### Adjusting strain along [100] under uniaxial stress to obtain a given volume per atom for Na2Bi2TeS3 (Cm)

For Na2Bi2TeS3 (Cm), we seek the strain along [100] under uniaxial stress that brings the volume per atom to 26.913 Å³, allowing a deviation of 0.020 Å³. The values come from UPET calculations with PET-OMat-S. Calculations are available at -0.8, 0, +0.8 and +1.6 % and at no other settings.

A first calculation is made at 0 % and returns 26.768 Å³.

The value so far is too low. Since stretching a crystal usually gives it more volume, the next setting is +1.6 %, which gives 27.038 Å³.

A straight line through the last two runs reaches the target at about +0.86 %. The nearest available setting is +0.8 %, which gives 26.904 Å³.

With this result inside the tolerance, the search stops here, having taken three runs.